Target: a mean nearest-neighbour distance of 2.6531 Å for Ge2TeSe (Cm), within 0.0004 Å. The setting varied is shear strain between [100] and [010], and each run uses r2SCAN in VASP. Calculations are restricted to 0, +1.2, +2.4 and +3.6 %, with no values in between.

A first run at 0 % yields 2.6658 Å.

An extreme setting was tried first and gave too high a value. The remaining options all lie on one side, so +1.2 % comes next: 2.6618 Å.

From the last two runs, a linear estimate places the target at roughly +3.8 %. The run at +3.6 %, the nearest setting, yields 2.6530 Å.

The result is close enough to the target, and no further runs are needed.